### Which biaxial strain in the (10-10) plane gives ScFe2 (P6_3/mmc) the mean nearest-neighbour distance I wanted

At what biaxial strain in the (10-10) plane does ScFe2 (P6_3/mmc) reach a mean nearest-neighbour distance of 2.534 Å, within 0.004 Å? I worked it out with PBEsol calculations in VASP 6.6.1. I can only run the calculations at -3, -2, -1 and 0 %, so the answer has to come from one of those settings.

First I tried 0 %. That gives 2.543 Å.

The current value is too high. I went to -2 % because stretching a crystal usually moves its atoms apart, and that run returned 2.501 Å.

Because -2 % and 0 % enclose the target, I went to -1 %, which lies between them. The result is 2.522 Å.

Between the neighbouring settings -1 % and 0 %, the result crosses 2.534 Å, yet both miss the tolerance. The best I have is 0 %, at 2.543 Å. If you draw a straight line between the two, it reaches 2.534 Å at about -0.4 %.